Finding the strain along [001] under uniaxial stress that gives Na2CO3 (C2/m) a specified mean nearest-neighbour distance

This problem asks for the strain along [001] under uniaxial stress that brings the mean nearest-neighbour distance of Na2CO3 (C2/m) to 1.685 Å, within 0.001 Å. Each run is a PBE+D3 calculation in SIESTA. A run may be performed at each of the settings 0, +1, +2 and +3 %, but at no other setting.

A first run is made at 0 %. It gives 1.681 Å.

The result so far is too low, and since stretching a crystal usually moves its atoms apart, the setting +2 % is the appropriate next step. It gives 1.689 Å.

The straight line through the two most recent results meets the target at roughly +1.0 %. At +1 %, the nearest setting available, the result is 1.685 Å.

The target is thus met within the tolerance, and the search concludes after three runs.